At which strain along [0001] under uniaxial stress does the transverse strain of Ga2CS (R3m) reach 0.131 %, within 0.030 %? We answer this with r2SCAN+D3(BJ) calculations in GPAW. Only the settings -2, -1, +1 and +2 % are available for runs.

At +2 %, the first calculation yields -0.224 %.

Because a crystal that is stretched in one direction usually shrinks across it, a result that is too low points to +1 % as the next setting. That run gives -0.122 %.

Continuing in the same direction, we run at -2 %, which returns 0.296 %.

The last two runs, joined by a straight line, point to roughly -0.8 %. At -1 %, the nearest available setting, the result is 0.140 %.

This lies within the tolerance of the target, so the search ends here.